### Selecting from crystals that contain tungsten by Grüneisen parameter

We seek a crystal among 12 crystals that contain tungsten with a Grüneisen parameter of 1.613, within 0.030. The Grüneisen parameter is computed for one candidate at a time. The calculations use PBEsol in Quantum ESPRESSO.

The formation energies below are taken from earlier calculations, one per candidate.

| candidate | formation energy (eV/atom) |
|---|---|
| Nb3W (Fm-3m) | −0.035 |
| WSiGe (I4mm) | −0.212 |
| TaW2 (I4/mmm) | −0.117 |
| Ta7W (Im-3m) | −0.012 |
| Al5W (P6_322) | −0.162 |
| RuWGe2 (Heusler) | 0.129 |
| KW3 (Fm-3m) | 1.745 |
| WMo (Cmmm) | −0.004 |
| Ca2WMoO8 (I-4) | −2.653 |
| RuWSi (half-Heusler) | −0.177 |
| WMo (CsCl type) | −0.015 |
| PtWMo2 (P4/mmm) | −0.083 |

The choice rests on earlier results for crystals that contain tungsten. There, a higher formation energy mostly comes with a larger Grüneisen parameter.

WMo (CsCl type) is calculated first. Its Grüneisen parameter is 1.669. The result lies above the target. So we move to a lower formation energy. TaW2, with −0.117 eV/atom, gives 1.633. That is the crystal we wanted. The search took two runs.